Matching a desired ionisation energy within films with (11-20) faces

Among 12 films with (11-20) faces, we look for one with an ionisation energy of 4.48 eV within 0.08 eV. The ionisation energy is calculated for one candidate at a time with PBE in VASP. Earlier calculations provide the band gap for every candidate. The following table collects these values.

| candidate | crystal structure | film | band gap (eV) |
|---|---|---|---|
| GaIn2SbAs2(11-20) | P3m1 | 8.8 Å | 0.8 |
| SrCaTeS(11-20) | R3m | 11.0 Å | 1.7 |
| HgSe(11-20) | wurtzite | 8.9 Å | 0.8 |
| MgZnSeS(11-20) | P3m1 | 4.0 Å | 3.1 |
| YScInN3(11-20) | P3m1 | 5.0 Å | 0.4 |
| ZnCdTe2(11-20) | P3m1 | 11.3 Å | 1.5 |
| AlInHgO4(11-20) | R3m | 8.4 Å | 1.2 |
| Ge2Sn(11-20) | P-3m1 | 8.6 Å, H-capped | 0.7 |
| GeSn2C(11-20) | R3m | 4.0 Å | 0.5 |
| CdHgS2(11-20) | R3m | 4.2 Å | 1.6 |
| Al2Ga2Sb3As(11-20) | R3m | 4.3 Å | 1.4 |
| CaTiTeO2(11-20) | P3m1 | 5.5 Å | 0.8 |

The choice of candidates is guided by earlier results for films with (11-20) faces. In these, the ionisation energy is mostly higher when the band gap is larger. The first calculation, for HgSe(11-20), gives 5.49 eV. Since the value is too high, YScInN3(11-20) is taken next for its smaller band gap of 0.4 eV. The result is 3.57 eV. This result is too low, so the next candidate should have a larger band gap. It is Ge2Sn(11-20), with a band gap of 0.7 eV, and gives 4.55 eV. The crystal therefore meets the target. No further candidates were examined.